Using UPET at the PET-OMAD-S level, we calculate the bulk modulus of 13 crystals of two elements one at a time until a value of 143.97 GPa, within 9.00 GPa, is found.

The volume per atom of each candidate, known from earlier calculations, is listed below.

| candidate | structure | volume per atom (Å³) |
|---|---|---|
| MgS | rock salt | 17.352 |
| ZrP | rock salt | 17.917 |
| LaGe | Pnma | 26.069 |
| Si3Sn | R3m | 23.284 |
| V4W3 | I4/mmm | 14.127 |
| Zr6C5 | C2/m | 13.993 |
| Zn4C3 | R-3m | 11.964 |
| W2Mo | I4/mmm | 15.577 |
| PtSb2 | Pa-3 | 22.487 |
| CdS | zinc blende | 24.745 |
| Rb2S | antifluorite | 37.646 |
| PtW | Pmma | 15.053 |
| ScSe | rock salt | 19.639 |

For crystals of two elements, earlier data suggest that the bulk modulus is mostly lower where the volume per atom is larger, which is used to direct the search.

For the first candidate, Rb2S, the calculated bulk modulus is 19.29 GPa.

With the value too low, a smaller volume per atom is sought, and LaGe (26.069 Å³) is selected. It returns 61.88 GPa.

As this falls short of the target, a crystal with a smaller volume per atom is chosen next: ScSe, with 19.639 Å³, which gives 95.58 GPa.

Since the result lies below the target, the next candidate should have a smaller volume per atom. The choice is W2Mo (15.577 Å³), giving 284.54 GPa.

From a linear estimate through the last two points, the target should lie at a volume per atom of approximately 18.599 Å³. We therefore calculate ZrP (17.917 Å³), the nearest remaining candidate, obtaining 138.55 GPa.

The result agrees with 143.97 GPa within the tolerance, so this crystal is the one sought.